# Finding the thickness of a film with (010) faces at which Hg2SeS (Cm) reaches the wanted band gap

Goal: the thickness of a film with (010) faces at which the band gap of Hg2SeS (Cm) reaches 1.219 eV, within 0.040 eV. Calculations with PBE in CP2K 2026.2 answer this. Structures come from an earlier relaxation with PBEsol. Only the settings 4.3, 6.4, 8.5 and 10.6 Å are available for runs.

We start at 4.3 Å and obtain 1.516 eV.

Since the first run, at an extreme setting, came out too high, settings on only one side are left. Next: 6.4 Å, giving 1.231 eV.

That lies within tolerance of the target of 1.219 eV. The search ends after two runs.